### Target volume per atom among crystals of space group C2/m

It is to be determined which of 9 crystals of space group C2/m reaches a volume per atom of 18.4 Å³, with a tolerance of 0.7 Å³. The calculations are run one candidate at a time in CP2K, with PBE. The mean atomic mass is already known for each candidate and is listed below.

```
candidate	mean atomic mass (u)
Ti2VCN2	31.12
TaW4	183.26
BaHfAg2O4	74.44
ScTaO4	48.32
GaIn2Sb2P	95.64
Bi	208.98
ScInCu2O4	43.86
Ta2Cr2CN3	64.99
Zr4HfNb2N7	59.09
```

Earlier results for crystals of space group C2/m show that those with a higher mean atomic mass mostly have a larger volume per atom. This was used to guide the choice of candidates.

1. The first candidate is ScTaO4, for which 13.8 Å³ is obtained.
2. With the result below the target, BaHfAg2O4 is calculated next, as its mean atomic mass of 74.44 u is higher. This yields 18.5 Å³.

Since the result lies within the tolerance of the target, the search among the crystals is ended here, after two runs.